# Selecting among crystals of four elements by mean nearest-neighbour distance

Calculations with PBEsol in VASP are used to find, among 10 crystals of four elements, one whose mean nearest-neighbour distance is 2.369 Å within 0.020 Å. Candidates are taken one at a time.

The mean atomic mass of each candidate is already known and is listed below.

| candidate | structure | mean atomic mass (u) |
|---|---|---|
| La2NiSnO6 | P4/mmm | 55.1 |
| K8SnPbI12 | P2/m | 98.2 |
| ZrSi2SnO8 | Immm | 32.8 |
| Ti3Ta2NbC6 | P3m1 | 55.9 |
| NiPtRuSi6 | Imm2 | 58.2 |
| Li2HSCl | Imma | 16.5 |
| Ni6Sn2BiSb | Pmm2 | 92.0 |
| Ti2TaRuSi4 | Pmmm | 61.3 |
| Ba2ZrTiO6 | Pmm2 | 51.0 |
| TiTaVC3 | I4mm | 52.6 |

Earlier results for crystals of four elements show that those with a higher mean atomic mass mostly have a larger mean nearest-neighbour distance. This trend, which holds for crystals of four elements, guides the choice of candidates.

1. First, Li2HSCl is calculated, giving a mean nearest-neighbour distance of 1.963 Å.
2. This is too low, so the next candidate has a higher mean atomic mass: ZrSi2SnO8, with 32.8 u. It gives 1.845 Å.
3. With ZrSi2SnO8 the result moves the wrong way, so the mean atomic mass is only a rough guide. The search continues from here. Since the result falls short of the target, NiPtRuSi6 is chosen next for its higher mean atomic mass of 58.2 u. Its value is 2.367 Å.

The search therefore ends here, after three runs, with this crystal as the answer.